Target: a lattice thermal conductivity at 300 K of 12.01 W/(m K), within 3.00 W/(m K). Candidates: 8 crystals of two elements. Method: r2SCAN in VASP, one calculation at a time. We start from known values. Earlier calculations give the following Debye temperature for the candidates:

| candidate | structure | elastic Debye temperature (K) |
|---|---|---|
| HgTe | zinc blende | 136.65 |
| AlN | NiAs type | 1149.22 |
| ZrO2 | P4_2/nmc | 523.21 |
| MgSe | rock salt | 402.77 |
| Si7Ge | Amm2 | 600.01 |
| Rb2O | antifluorite | 183.33 |
| SnO2 | I4_1/amd | 423.70 |
| AlP | wurtzite | 561.78 |

In crystals of two elements, the lattice thermal conductivity at 300 K is mostly higher where the Debye temperature is higher. Earlier results show this, and we use it to choose.

Start with HgTe. Result: 1.29 W/(m K). The last result is too low. So a crystal with a higher Debye temperature is next: Rb2O, with 183.33 K. It gives 2.80 W/(m K). The result is below the target. So the next pick is MgSe, with a higher Debye temperature of 402.77 K. It gives 11.96 W/(m K). The result is within the tolerance. The search ends with this crystal.